**Tuning the volume per atom of ZnGa4CdO8 (F-43m) by varying the pressure**

At which pressure does the volume per atom of ZnGa4CdO8 (F-43m) reach 11.09 Å³, within 0.05 Å³? Answered by SevenNet-l3i5 calculations in SevenNet. The settings are limited to 0, 5, 10 and 20 GPa.

First run at 0 GPa: 11.41 Å³. The result so far is too high, and pressure lowers the volume per atom. 10 GPa is therefore next and gives 10.81 Å³. A straight line through the last two results points to about 5.3 GPa. 5 GPa is the nearest setting and gives 11.09 Å³. This is within tolerance, and the search ends after three runs.